The question is which of 12 films with (001) faces reaches a net spin moment per atom of 1.8 μB, with a tolerance of 0.1 μB. PBEsol calculations in the unnamed code test one candidate at a time. Each candidate's mean nearest-neighbour distance is known from earlier calculations and appears in the following table.

```json
[
  {"candidate": "HoBi(001)", "crystal structure": "rock salt", "film": "6.3 Å", "mean nearest-neighbour distance (Å)": 3.1609},
  {"candidate": "NbMnSi2(001)", "crystal structure": "P2_1", "film": "9.5 Å", "mean nearest-neighbour distance (Å)": 2.3751},
  {"candidate": "CoRu(001)", "crystal structure": "Cmcm", "film": "11.7 Å", "mean nearest-neighbour distance (Å)": 2.3904},
  {"candidate": "TiCr2S4(001)", "crystal structure": "C2/m", "film": "15.8 Å", "mean nearest-neighbour distance (Å)": 2.3256},
  {"candidate": "Fe2Ni(001)", "crystal structure": "I4/mmm", "film": "11.1 Å", "mean nearest-neighbour distance (Å)": 2.4375},
  {"candidate": "FeSbTe(001)", "crystal structure": "P2_1/c", "film": "5.9 Å", "mean nearest-neighbour distance (Å)": 2.5376},
  {"candidate": "Fe2As(001)", "crystal structure": "P4/nmm", "film": "5.8 Å", "mean nearest-neighbour distance (Å)": 2.4522},
  {"candidate": "LiCu2F5(001)", "crystal structure": "Cmcm", "film": "4.9 Å", "mean nearest-neighbour distance (Å)": 1.8728},
  {"candidate": "Na2LiNi3O6(001)", "crystal structure": "P-1", "film": "6.2 Å", "mean nearest-neighbour distance (Å)": 1.9664},
  {"candidate": "GdGaO3(001)", "crystal structure": "C2/m", "film": "17.3 Å", "mean nearest-neighbour distance (Å)": 1.9507},
  {"candidate": "EuO(001)", "crystal structure": "rock salt", "film": "9.9 Å", "mean nearest-neighbour distance (Å)": 2.3956},
  {"candidate": "Ti3O5(001)", "crystal structure": "Cmcm", "film": "9.9 Å", "mean nearest-neighbour distance (Å)": 1.8835}
]
```

For films with (001) faces, earlier results show that the net spin moment per atom is mostly larger when the mean nearest-neighbour distance is larger, so the next candidate is chosen with that in mind. The search starts with Na2LiNi3O6(001), which gives 0.2 μB. Too low, so the search moves to a larger mean nearest-neighbour distance. FeSbTe(001), at 2.5376 Å, gives 0.4 μB. That is too low, so a crystal with a larger mean nearest-neighbour distance comes next: HoBi(001), with 3.1609 Å. It gives 1.9 μB. Its result matches the target of 1.8 μB within the tolerance, and the search stops after three runs.